Searching films with (10-10) faces for a target electron affinity

Using PBE0@PBE in GPAW 26.7.0, we calculate the electron affinity of 10 films with (10-10) faces one at a time until one lies within 0.060 eV of 4.092 eV. Structure relaxation was done separately, with PBE, before these runs.

Known values of the band gap from earlier calculations are given for all candidates in the table below.

```
candidate        crystal structure                     film  band gap (eV)
CdS(10-10)                wurtzite                   14.5 Å            2.9
ZnTe(10-10)               wurtzite                   11.3 Å            3.1
MgZnSe2(10-10)              P6_3mc                   10.8 Å            3.4
AlP(10-10)                wurtzite                   13.5 Å            3.2
ZnSe(10-10)                      –  10 Å, Se at the surface            3.3
Zn3TeSe2(10-10)                  –  10 Å, Te at the surface            2.6
MgCd2O3(10-10)               P-3m1                    5.6 Å            2.6
GaAs(10-10)               wurtzite                   10.5 Å            2.2
SiC(10-10)                  P6_3mc         10.7 Å, H-capped            4.2
AlN(10-10)                wurtzite                    8.1 Å            4.5
```

For films with (10-10) faces, earlier results link a larger band gap to a smaller electron affinity in most cases. The choice of candidates follows this rule. The first candidate is MgCd2O3(10-10). Its electron affinity comes out as 4.575 eV. The result exceeds the target. We pick a crystal with a larger band gap, ZnTe(10-10) at 3.1 eV, and obtain 3.026 eV. A straight line through the last two results puts the target at a band gap of about 2.8 eV. Of those left, CdS(10-10) comes nearest (2.9 eV), and it gives 4.053 eV. This is the crystal the search was looking for.